Which pressure brings the mean nearest-neighbour distance of NiCu (Cmmm) to 2.39 Å, within 0.01 Å? The answer is sought with EAM in LAMMPS 22 Jul 2025. Calculations are available only at the following settings: 0, 3, 6, 9 and 12 GPa.

The first run, at 0 GPa, gives 2.46 Å. The value so far is too high. Since pressure usually brings the atoms closer together, the next run moves to 6 GPa, which gives 2.42 Å.

Moving further in the same direction, to 9 GPa, gives 2.41 Å. A straight line through the last two runs reaches the target at about 15.0 GPa. The nearest available setting is 12 GPa, which gives 2.39 Å. The search is complete, since the result now meets the target of 2.39 Å within the tolerance. It used four runs.